For PbS (rock salt), we want the pressure that gives a width of the top valence band of 3.56 eV within 0.06 eV. Calculations with PBE in the unnamed plane-wave code settle this. Keep in mind that runs can be done only at -2, -1, 0, 0.3, 0.7, 1.5, 3 and 7.5 GPa.

The search begins with a run at 0 GPa, which gives 3.16 eV. The value is below the target. Since one run gives no direction, we try 0.3 GPa next, which gives 3.20 eV. From the last two runs, a linear estimate places the target at about 3.00 GPa. At 3 GPa, the nearest available setting, we obtain 3.54 eV. This result is close enough to 3.56 eV, so we stop here.